I tried to determine the biaxial strain in the (0001) plane at which InAgO2 (R-3m) reaches a band gap of 1.503 eV, allowing a deviation of 0.005 eV. All runs were done with HSE06@PBE in GPAW. The crystal structures used here had already been relaxed with PBEsol. I could only run the calculations at 0, +1.5, +3 and +4.5 %.

The first calculation was at 0 %, and the result was 1.549 eV. Since I had started at one end of the range and the result was too high, I could only move in one direction. I chose +3 % next, and it gave 1.504 eV. The result is within the tolerance, which ended the search after two runs.